**Finding the pressure that gives Mg2C3 (Pnnm) a target mean nearest-neighbour distance**

The task was to determine at which pressure Mg2C3 (Pnnm) has a mean nearest-neighbour distance of 1.655 Å to within 0.002 Å. I answered it with PBEsol runs in GPAW. Calculations can be carried out at 0, 3, 6 and 12 GPa and at no other setting.

I began with a run at 12 GPa, which gave 1.639 Å. So far the result is too low. It is known that pressure usually brings the atoms closer together. On that basis I continued with 6 GPa, which gave 1.655 Å. The result lies within the tolerance of the target, so no further runs are needed.